# Search among crystals of space group Immm for a specified formation energy

Among 8 crystals of space group Immm, the one with a formation energy of -0.5108 eV/atom, within 0.0500 eV/atom, was sought. The formation energy was calculated for one candidate at a time with PBE in VASP 6.6.1. Values of the volume per atom, obtained in earlier calculations, are available for all candidates and are listed below.

```
candidate   volume per atom (Å³)
TiRu2GeO8                   10.6
HgPb2Se3                    28.2
NdFe10Re2                   13.4
Ti5CN4                       9.7
HgPb2TeSe2                  29.9
Ru2MoSi6                    13.4
ErZr2V3Si6                  16.1
Hf2TiS6                     19.3
```

The selection was guided by earlier results for crystals of space group Immm, in which a larger volume per atom is mostly accompanied by a higher formation energy. The search was begun with HgPb2TeSe2, for which -0.3215 eV/atom was obtained. The target having been exceeded, Hf2TiS6 was chosen for its smaller volume per atom of 19.3 Å³. Its calculation gave -1.0889 eV/atom. Drawing a straight line through the last two results gives a volume per atom of about 27.3 Å³. Calculation of HgPb2Se3, the nearest remaining candidate at 28.2 Å³, yielded -0.3716 eV/atom. The search for a crystal with a target of -0.5108 eV/atom ended without success. It was inferred from the results and from the guiding rule that the volume per atom of such a crystal should lie between 19.3 Å³ and 28.2 Å³. No untried candidate was available in this range, and the closest result recorded was HgPb2Se3's, at -0.3716 eV/atom.